# Finding the biaxial strain in the (0001) plane that gives Na3BrCl2 (P-6m2) its wanted electronic permittivity

Calculations with PBEsol in VASP 6.6.1 tell us at which biaxial strain in the (0001) plane the electronic permittivity of Na3BrCl2 (P-6m2) equals 2.706 within 0.005. Only the settings -3, -1.5, 0, +1.5 and +3 % are available for a run, and the search stays within them.

The first run, at -1.5 %, gives 2.721. This is too high, and a single run does not show which way to go. A second run at 0 % gives 2.694. The search ends without a setting that fits. The results for the neighbours -1.5 % and 0 % enclose the target of 2.706, but each misses it by more than the tolerance. The best available choice is 0 %, which gives 2.694, while a straight line between the two points reaches 2.706 at about -0.7 %.